Searching crystals of four elements for a target longitudinal speed of sound

To find a crystal among 14 crystals of four elements with a longitudinal speed of sound of 3.9 km/s to within 0.1 km/s, sequential PBE calculations were carried out in the unnamed plane-wave code. Earlier calculations had provided the mean nearest-neighbour distance for every candidate, as summarised in the following table.

| candidate | structure | mean nearest-neighbour distance (Å) |
|---|---|---|
| KLaHf2O6 | Fm-3m | 2.24 |
| Zn3Cd3Se5S | P3m1 | 2.51 |
| ScAlIn2N4 | Cm | 2.02 |
| RbKSn2O3 | R-3m | 2.36 |
| La2TlCdAg4 | P4/mmm | 3.14 |
| BaSrHf2O6 | P4/mmm | 2.25 |
| K2Au2GeSe4 | Fddd | 2.66 |
| Ca2TiSnO6 | Pmm2 | 2.02 |
| Ge3SnTe2S2 | Pm | 2.65 |
| Al3GaIn2N6 | P1 | 1.96 |
| Ca2YInTe5 | P2_1 | 2.98 |
| Nb2ZnCdO7 | C2 | 1.92 |
| KBa4P3O | I4/mcm | 2.68 |
| CaZr2PbO6 | Cmmm | 2.20 |

For crystals of four elements, earlier results indicated that the longitudinal speed of sound was mostly lower when the mean nearest-neighbour distance was larger. The choice of candidates followed this trend.

First, 4.6 km/s was obtained for Nb2ZnCdO7. This result was too high, so a crystal with a larger mean nearest-neighbour distance was taken next: ScAlIn2N4, with 2.02 Å, gave 6.5 km/s. Against the expected tendency, ScAlIn2N4 gave a value further from the target. The mean nearest-neighbour distance was therefore not the only factor, and the search went on. As the result was too high, Ge3SnTe2S2 followed, with a larger mean nearest-neighbour distance of 2.65 Å. It gave 2.9 km/s. A straight line through the last two results placed the target at a mean nearest-neighbour distance of about 2.48 Å. Of the remaining candidates, Zn3Cd3Se5S came closest, with 2.51 Å, and gave 3.9 km/s. After four runs, Zn3Cd3Se5S was found to meet the target, with 3.9 km/s.